We wanted to find the pressure at which the band gap of Mg3PbS4 (R3m) came to 1.343 eV, within 0.010 eV, and answered this with PBE calculations in SIESTA 5.4.2. The calculations started from structures that had been relaxed with PBEsol. The available settings were 0, 1.5, 3, 4.5 and 6 GPa, and no calculations were made between or beyond them.

At 0 GPa, the first calculation gave 1.555 eV. With the first run at the end of the available range and its result too high, every remaining candidate lay on one side. We took 3 GPa next and obtained 1.456 eV. According to a straight line through the two latest points, the target lay near 6.4 GPa. A run at 6 GPa, as close to this as possible, gave 1.347 eV. The value was within the tolerance of the target, which ended the search.